At which biaxial strain in the (001) plane does the strain normal to the plane of ScAlO3 (C2/m) reach 1.0 %, within 0.1 %? We answer this with MACE-MPA-0 calculations in MACE. Only the settings -1.6, -0.8, +0.8 and +1.6 % are available, so the search is limited to these values.

Run one is at +1.6 %. It gives -0.9 %. Our value is too low, and a crystal that is stretched in a plane usually gets thinner across it. The search therefore moves to -0.8 %, where we get 0.5 %. From the last two runs, a linear estimate points to -1.66 %. Rounding to the nearest available setting, we run at -1.6 % and obtain 1.0 %. This is within the tolerance, so the search ends here.